Among 9 crystals that contain gallium, one with a minimum direct gap of 0.753 eV, within 0.020 eV, is sought. Calculations use LDA in GPAW, one candidate per run. Crystal structures were relaxed beforehand with PBE+D3(BJ).

The table gives the known mean atomic mass of every candidate.

| candidate | structure | mean atomic mass (u) |
|---|---|---|
| Ga3InS4 | P3m1 | 56.53 |
| Ga4Se3S | P3m1 | 68.48 |
| Al2Ga5InS8 | P3m1 | 48.37 |
| AlGa4In3S8 | P3m1 | 56.68 |
| GaInSe2 | P6_3mc | 85.62 |
| GaB5P2N4 | Cm | 20.15 |
| LiGaNCl | R3m | 31.53 |
| GaInS2 | P6_3mc | 62.17 |
| AlGaIn2Se6 | Cm | 80.02 |

Among crystals that contain gallium, a higher mean atomic mass has mostly gone with a smaller minimum direct gap in earlier results. The search uses this to choose candidates. First run: AlGa4In3S8, giving 0.995 eV. To bring the value down, Ga4Se3S (mean atomic mass 68.48 u, so higher) is tried: 0.771 eV. That meets the target within the tolerance. This crystal is the one sought, and the search ends here.